Which of 16 crystals that contain tellurium has a minimum direct gap of 1.16 eV, within 0.04 eV? Candidates are calculated one at a time, using PBE+D3(BJ) in GPAW 26.7.0.

The table lists the formation energy for each candidate. The values come from earlier calculations.

\begin{tabular}{lrr}
\hline
candidate & structure & formation energy (eV/atom) \\
\hline
In8Te2Se5S & Pm & -0.432 \\
AlGa2InTe4 & P3m1 & -0.286 \\
Mo2TeSe3 & Pmc2\_1 & -0.573 \\
PbBi4Te7 & P-3m1 & -0.249 \\
As2Te3 & C2/m & -0.014 \\
Na4SrTe2F2 & P4/mmm & -1.603 \\
WMoTeSe3 & P2/m & -0.500 \\
ScInTeSe2 & R3m & -0.946 \\
CrTeO6 & Pm & -1.072 \\
In8Te3Se3S2 & P3m1 & -0.410 \\
WMoTeS3 & Pmn2\_1 & -0.769 \\
W2Mo2TeS7 & P3m1 & -0.871 \\
Mo4TeSeS6 & P3m1 & -0.858 \\
Mo5Te3Se7 & Cm & -0.549 \\
BiSbTeSe2 & P2/m & -0.250 \\
Sb2As2Te5Se & Pm & -0.069 \\
\hline
\end{tabular}

The choice is guided by earlier results for crystals that contain tellurium. There, a higher formation energy usually means a smaller minimum direct gap.

Candidate one is In8Te2Se5S. Result: 0.28 eV. The value lies below the target. A candidate with a lower formation energy is needed. CrTeO6, at -1.072 eV/atom, gives 1.18 eV. The result matches 1.16 eV. This crystal is the answer.